The aim was to find which of 10 crystals that contain barium had a Debye temperature of 505.5 K, within 9.0 K. The Debye temperature was calculated for one candidate at a time with rigid-ion Morse in LAMMPS 22 Jul 2025. The mean atomic mass of every candidate was already known and is listed below.

| candidate | structure | mean atomic mass (u) |
|---|---|---|
| BaSrZn2O4 | Amm2 | 52 |
| Ba3Sr2CaO6 | P-62m | 60 |
| Ba2Sr2CaO5 | Cm | 57 |
| BaZrAl2O6 | P2_1/c | 38 |
| BaSrGe2O6 | Fm-3m | 47 |
| BaSrZrTiO6 | Pmmm | 46 |
| Ba3Ti2SnO9 | Cmmm | 51 |
| BaSr2Ge3O9 | P4/mmm | 45 |
| BaSrTiSnO6 | P4/nmm | 49 |
| Ba3Zr2SnO9 | Cmmm | 57 |

Candidates were chosen using a trend seen in earlier results for crystals that contain barium, where a higher mean atomic mass mostly came with a lower Debye temperature. The search began with BaSrGe2O6, whose Debye temperature came out as 572.5 K. The value exceeded the target, so the search moved to a higher mean atomic mass, taking BaSrZn2O4 (52 u). It gave 348.0 K. The straight line through the two latest results met the target at a mean atomic mass of about 48 u, and BaSrTiSnO6, at 49 u, was the nearest candidate left. It gave 534.3 K. From the last two results, a straight line pointed to a mean atomic mass of about 49 u. The remaining crystal closest to this was Ba3Ti2SnO9, with 51 u. Its result was 521.0 K. The search ended without a match. Based on the results obtained and the rule that guided the search, the wanted crystal was expected to have a mean atomic mass between 51 u and 52 u, but none of the untried candidates fell in that range. The closest result was that of Ba3Ti2SnO9, at 521.0 K.